Out of 11 crystals of two elements, we look for a crystal whose minimum direct gap comes to 0.65 eV, allowing 0.10 eV. Its minimum direct gap is computed candidate by candidate with LDA in VASP 6.6.1. The structures used here were not relaxed with the same method but had been relaxed beforehand with r2SCAN. Each candidate's mean atomic mass, known beforehand, appears in the table that follows.

| candidate | mean atomic mass (u) |
|---|---|
| SiGe5 (Imm2) | 65.21 |
| Na3P (P6_3/mmc) | 24.99 |
| SiGe2 (I4_1/amd) | 57.78 |
| SiO2 (rutile) | 20.03 |
| Ge3N4 (P6_3/m) | 39.13 |
| SiC (wurtzite) | 20.05 |
| ZnS (zinc blende) | 48.72 |
| Ta2O5 (C2/c) | 63.13 |
| In2S3 (C2/m) | 65.16 |
| HgP4 (P2_1/c) | 64.90 |
| SrO2 (Cmcm) | 39.87 |

Among crystals of two elements, a higher mean atomic mass has mostly gone together with a smaller minimum direct gap in earlier results, and the search uses this to decide which candidate to try.

We start with ZnS, for which the calculation gives 1.92 eV.

That result is too high, so a crystal with a higher mean atomic mass comes next: Ta2O5, whose mean atomic mass is 63.13 u. It gives 3.24 eV.

The result for Ta2O5 moved away from the target, against the rule of thumb, so the mean atomic mass is clearly not all that counts. The search continues nonetheless. Since the value lies above the target, we turn to a crystal with a higher mean atomic mass, namely In2S3 with 65.16 u, and obtain 0.25 eV.

Because the last value is too low, the next candidate should have a lower mean atomic mass. HgP4, at 64.90 u, is chosen and yields 0.59 eV.

With that, the search is over, since this crystal matches the target within the tolerance after four runs.